For CdBr2 (P6_3mc), the shortest interatomic distance depends on the pressure. Using r2SCAN+rVV10 in the unnamed plane-wave code, we search for the pressure that gives 2.744 Å, within 0.005 Å. Consider only 0, 1.8, 4.2, 18, 30, 45 and 60 GPa, since runs at any other setting are not possible here.

A first calculation at 0 GPa gives 2.781 Å. The current result is too high. It is known that pressure usually brings the atoms closer together. The search therefore moves to 1.8 GPa, which gives 2.758 Å. We proceed further, to 18 GPa, because the previous step fell short. It gives 2.635 Å. The line through the two most recent results meets the target at roughly 3.6 GPa. Rounded to an available setting, this is 4.2 GPa, giving 2.732 Å. The settings 1.8 GPa and 4.2 GPa are neighbours, and the target 2.744 Å lies between their results, but neither result is within the tolerance. The closer of the two is 4.2 GPa, with 2.732 Å. Linear interpolation between the two results reaches the target at about 3.1 GPa.